This search goes through 10 films that contain arsenic, calculating the ionisation energy of each in turn with PBEsol in GPAW 26.7.0, until one reaches 4.381 eV within 0.070 eV. Known values of the mean nearest-neighbour distance, from earlier calculations, for each candidate:

| candidate | crystal structure | film | mean nearest-neighbour distance (Å) |
|---|---|---|---|
| GaInAs2(010) | Cm | 8.3 Å | 2.50 |
| BaZn2As2(101) | – | 12 Å, As at the surface | 2.66 |
| AlInAsP(11-20) | R3m | 4.1 Å | 2.39 |
| AlIn3As2P2(010) | Cm | 8.3 Å | 2.47 |
| Cd2SbAs(010) | – | 8 Å, Sb at the surface | 2.62 |
| Li2AlCuAs2(11-20) | R3m | 8.3 Å | 2.44 |
| AlInAs2(11-20) | P3m1 | 12.4 Å | 2.49 |
| NaAsF6(001) | Fm-3m | 8.1 Å | 1.82 |
| BaAgAs(11-20) | P6_3/mmc | 9.1 Å | 2.78 |
| AlGa2SbAs2(100) | Pmn2_1 | 6.2 Å | 2.49 |

Earlier results for films that contain arsenic show that those with a larger mean nearest-neighbour distance mostly have a lower ionisation energy. This guides the choice.

With GaInAs2(010) as the starting point, the result is 4.957 eV. Above target, so the search moves to a larger mean nearest-neighbour distance: Cd2SbAs(010) at 2.62 Å gives 4.417 eV. With a result matching 4.381 eV, this crystal is the one looked for. It took two runs.